We search 10 crystals of space group I-42m that contain oxygen for a band gap of 3.9 eV, within 0.1 eV, calculating one candidate at a time with GLLB-SC in GPAW. The geometries were taken from an earlier relaxation with r2SCAN.

The table below gives the known mean atomic mass of every candidate.

| candidate | mean atomic mass (u) |
|---|---|
| SrCaHf2O6 | 58.07 |
| CaZn3O4 | 37.53 |
| Zr3HfO8 | 48.35 |
| Cs3TaO8 | 58.97 |
| HfTi3O8 | 37.51 |
| ZrHf2SnO8 | 57.91 |
| Hf3TiO8 | 59.28 |
| RbScTi2O6 | 32.22 |
| Zr2HfTiO8 | 44.73 |
| Ba6SiGeO10 | 60.26 |

The choice is guided by earlier results for crystals of space group I-42m that contain oxygen, in which a higher mean atomic mass mostly coincides with a larger band gap. We start with HfTi3O8, which gives 4.6 eV. The value is too high, so we turn to RbScTi2O6, whose mean atomic mass is lower at 32.22 u. Its result is 3.9 eV. With a result inside the tolerance, this is the crystal sought, found after two runs.